The target is a minimum direct gap of 2.37 eV for MgGeN2 (P2_1/c), with a tolerance of 0.01 eV, and the setting to be varied is the biaxial strain in the (010) plane. The calculations are done with revTPSS in VASP. Only the settings -2, -1, 0, +1 and +2 % are available for the runs.

At 0 %, the first run gives a value of 2.48 eV. With the value above the target and only one run available, it is not clear in which direction to proceed, so the setting is tried at +1 % as well. This gives 2.43 eV.

A linear estimate from the last two points puts the target at roughly +2.2 %. The next run is therefore made at +2 %, the nearest available setting, and gives 2.36 eV. The value now agrees with the target of 2.37 eV within the tolerance, and the search is complete after three runs.

The table below lists all of the runs described above, in the order in which they were carried out.

\begin{tabular}{lr}
\hline
strain (\%) & minimum direct gap (eV) \\
\hline
0 & 2.48 \\
1 & 2.43 \\
2 & 2.36 \\
\hline
\end{tabular}